### ZrHfCrN3 (P3m1): setting the density by adjusting the strain along [1-100] under uniaxial stress

The question was at which strain along [1-100] under uniaxial stress the density of ZrHfCrN3 (P3m1) reaches 9.29 g/cm³, to within 0.01 g/cm³. I've tried to answer it with PET-OMat-S calculations in UPET. We can run at -0.75, 0, +0.75 and +1.5 %, but not at anything in between or beyond those.

Starting at 0 %, I obtained 9.32 g/cm³.

So far the value had come out too high. As stretching a crystal usually lowers its density, the sensible next step was +0.75 %, and that run gave 9.29 g/cm³.

That falls within the tolerance, so no further runs were needed.